# The thickness of a film with (11-20) faces required for a chosen surface energy in ZnSiN2 (P3m1)

The problem is to find the thickness of a film with (11-20) faces at which the surface energy of ZnSiN2 (P3m1) reaches 1.501 J/m², within 0.020 J/m². Calculations with PET-MAD-S 1.6 in UPET are used to answer it. Only the settings 4.6, 6.2, 7.7 and 9.2 Å may be used for runs. Intermediate values are not accessible.

Starting at 9.2 Å, we obtain 1.162 J/m².

The first run was placed at one end of the range of settings, and its result came out too low. Only settings on one side are left to try, so the search moves to 7.7 Å, which gives 1.227 J/m².

The change was in the right sense but too small. The next run is therefore made further on, at 4.6 Å, and gives 1.499 J/m².

This lies within the tolerance of the target, and the search ends here after three runs.